## Screening crystals of three elements for a given transverse speed of sound

Target: transverse speed of sound = 3.08 km/s ± 0.10 km/s. Candidates: 16 crystals of three elements. Method: MACE-MPA-0 in MACE 0.3.16, one candidate per run. The mean nearest-neighbour distance of each candidate is known from earlier calculations and is listed below.

```json
[
  {"candidate": "TiAlN2 (P4/mmm)", "mean nearest-neighbour distance (Å)": 2.076},
  {"candidate": "ZnCo4Ge3 (R3)", "mean nearest-neighbour distance (Å)": 2.375},
  {"candidate": "Ta2NbC3 (P-3m1)", "mean nearest-neighbour distance (Å)": 2.233},
  {"candidate": "Th2CoN3 (Immm)", "mean nearest-neighbour distance (Å)": 2.157},
  {"candidate": "Al2CoRh (Imm2)", "mean nearest-neighbour distance (Å)": 2.500},
  {"candidate": "SbBrO2 (P4/mmm)", "mean nearest-neighbour distance (Å)": 2.149},
  {"candidate": "AlGa4Sb5 (I-4)", "mean nearest-neighbour distance (Å)": 2.682},
  {"candidate": "CoCu2Mo (P4mm)", "mean nearest-neighbour distance (Å)": 2.562},
  {"candidate": "Fe3Co2Pd7 (P-4m2)", "mean nearest-neighbour distance (Å)": 2.689},
  {"candidate": "Mg4Ta2S9 (P-3c1)", "mean nearest-neighbour distance (Å)": 2.447},
  {"candidate": "MnPtGe (P4_2/mmc)", "mean nearest-neighbour distance (Å)": 2.616},
  {"candidate": "Ag12Sn3Sb (Pmm2)", "mean nearest-neighbour distance (Å)": 2.990},
  {"candidate": "ScHf4N5 (I4/m)", "mean nearest-neighbour distance (Å)": 2.256},
  {"candidate": "CrCoO3 (R32)", "mean nearest-neighbour distance (Å)": 1.968},
  {"candidate": "In4SbAs3 (P-43m)", "mean nearest-neighbour distance (Å)": 2.717},
  {"candidate": "Ti3Al2Mo (P-3m1)", "mean nearest-neighbour distance (Å)": 2.701}
]
```

In earlier results for crystals of three elements, the transverse speed of sound mostly falls as the mean nearest-neighbour distance rises: a larger mean nearest-neighbour distance goes with a lower transverse speed of sound. The candidates are chosen accordingly. The first candidate is Fe3Co2Pd7, with a transverse speed of sound of 2.80 km/s. The result falls short of the target. The next candidate has a smaller mean nearest-neighbour distance: MnPtGe (2.616 Å), giving 1.58 km/s. Deviation: the result for MnPtGe lies further from the target, although its mean nearest-neighbour distance suggested otherwise. The mean nearest-neighbour distance is not decisive by itself. The search is continued. Since the value lies below the target, Ta2NbC3 is chosen for its smaller mean nearest-neighbour distance of 2.233 Å. It yields 4.11 km/s. A linear estimate gives about 2.389 Å for the mean nearest-neighbour distance required. Among the candidates not yet calculated, ZnCo4Ge3 is closest at 2.375 Å. Its result is 3.04 km/s. The tolerance is met, and this crystal is the one looked for. The search took four runs.